Identifying point defects in crystals that contain arsenic with a target change in volume per atom

Which of 12 point defects in crystals that contain arsenic has a change in volume per atom of -1.82 %, within 0.20 %? To answer this, the change in volume per atom is calculated candidate by candidate at the r2SCAN level using VASP 6.6.1. The candidates are listed below together with their distance to the site's neighbours, as obtained in earlier calculations.

\begin{tabular}{lrrr}
\hline
candidate & crystal structure & defect & mean distance to neighbours (Å) \\
\hline
Al2InAsP2 & P3m1 & 25\% Cd & 2.567 \\
KSnAs & P6\_3mc & Ga-doped, cell of 24 atoms & 2.533 \\
Al3AsP2 & P3m1 & Te-doped, cell of 54 atoms & 2.666 \\
NaZn4As3 & R-3m & 6.25\% Li & 2.605 \\
Al4BSbAs4 & Cm & 25\% Zn & 2.454 \\
Ga5Sb3As2 & R3m & 6.67\% Ge & 2.616 \\
CdGeAs2 & Aem2 & 25\% Sb & 2.673 \\
AlGaInAs3 & Imm2 & 16.7\% Se & 2.646 \\
Al4SbAs2N & Pmm2 & Si-doped, cell of 32 atoms & 2.377 \\
Al3As2P & Imm2 & Ge-doped, cell of 30 atoms & 2.496 \\
AlGa2SbAs2 & P3m1 & 25\% Zn & 2.579 \\
AlGa2Sb2As & Imm2 & Si-doped, cell of 30 atoms & 2.403 \\
\hline
\end{tabular}

Among point defects in crystals that contain arsenic, previous calculations show that a larger distance to the site's neighbours generally accompanies a larger change in volume per atom. The selection is informed by this correlation. The initial calculation, for AlGaInAs3 with 16.7% Se, returns a change in volume per atom of 2.91 %. Since the result lies above the target, the next candidate should have a smaller distance to the site's neighbours. The choice is Si-doped AlGa2Sb2As (2.403 Å), giving -1.88 %. The result agrees with -1.82 % within the tolerance, so this crystal is the one sought.